At which share of Cd replaced by Zn does the bulk modulus of CdTe (zinc blende) reach 47.7 GPa, to within 0.4 GPa? Calculations with LDA in VASP are used to find out. The choice of settings is limited to 0, 25, 50, 75 and 100 %, and no further values can be calculated.

The first run, at 0 %, gives 46.3 GPa. With the first run already at an end of the range and its value too low, there was just one direction left to go. Moving that way to 50 % gave 50.1 GPa. A linear estimate from the last two runs puts the target at roughly 18 %. We therefore run at 25 %, the closest available setting, and obtain 48.5 GPa. No available setting meets the tolerance. The neighbouring settings 0 % and 25 % give results on either side of 47.7 GPa, and the closest is 25 %, at 48.5 GPa. Interpolating linearly between them, the target would be reached at roughly 16 %.